Among 12 crystals that contain gallium, we search for a minimum direct gap of 1.51 eV, with a tolerance of 0.06 eV. The minimum direct gap is calculated for one candidate after another, with LDA in VASP. The crystal structures were relaxed with r2SCAN before these calculations. The following table lists the mean atomic mass of the candidates, which is already known.

```
candidate          mean atomic mass (u)
GaIn3Te2Se2 (C2)                    103
GaIn3O6 (R3)                         51
GaInO3 (R32)                         47
GaIn3P4 (P3m1)                       67
Al4GaSb5 (Imm2)                      79
GaIn2P3 (P3m1)                       65
GaCuS2 (I-42d)                       49
Al4GaInAs6 (C222)                    62
ZnGa2GeN4 (I-42m)                    42
Al2GaAs3 (P3m1)                      58
AlGa4N5 (R3m)                        38
AlGaCu2O4 (Imm2)                     36
```

The choice was guided by earlier results for crystals that contain gallium. In that group, those with a higher mean atomic mass mostly have a smaller minimum direct gap.

1. For GaCuS2, the first candidate, we get 0.76 eV.
2. The value is too low, so the next crystal needs a lower mean atomic mass. We try AlGaCu2O4 (36 u) and get 1.56 eV.

AlGaCu2O4 meets the target of 1.51 eV with 1.56 eV. This took two runs.